Which of the crystals of two elements has the wanted minimum direct gap

Among 14 crystals of two elements, which has a minimum direct gap of 2.364 eV? We accept a deviation of 0.300 eV. The minimum direct gap comes from DD-RSH-CAM calculations in VASP, one candidate at a time. The geometries come from an earlier relaxation with HSE06.

The mean atomic mass of every candidate is known in advance. It is listed below.

```
candidate    structure  mean atomic mass (u)
HfS2            Pca2_1                 80.87
KO            P4_2/mnm                 27.55
LiO           P4_2/mnm                 11.47
CdSe       zinc blende                 95.69
GeS2             I-42d                 45.58
HfO2            Pca2_1                 70.16
HfSe2           Pca2_1                112.14
SnO2             I-42d                 50.24
ZrO2            Pca2_1                 41.07
SiO2          P4_12_12                 20.03
ZnTe            P6_422                 96.49
TiO2          I4_1/amd                 26.62
SrSe         CsCl type                 83.30
In2O3             R-3c                 55.53
```

A guide for crystals of two elements: when the mean atomic mass is higher, the minimum direct gap is mostly smaller. Earlier results show this.

1. SiO2 is tried first. Its minimum direct gap is 10.838 eV.
2. This lies above the target. We move to a higher mean atomic mass and pick HfSe2 (112.14 u). It gives 1.698 eV.
3. Assuming a straight line through the last two results, the target lies at a mean atomic mass of about 105.43 u. We pick ZnTe, whose mean atomic mass of 96.49 u is closest, and get 1.322 eV.
4. With ZnTe, the value moved away from the target. So the mean atomic mass does not settle the result by itself. We keep searching. Since the value is too low, the next candidate has a lower mean atomic mass. That is SrSe, with 83.30 u. Its result is 2.424 eV.

This crystal fits. No further candidate is needed.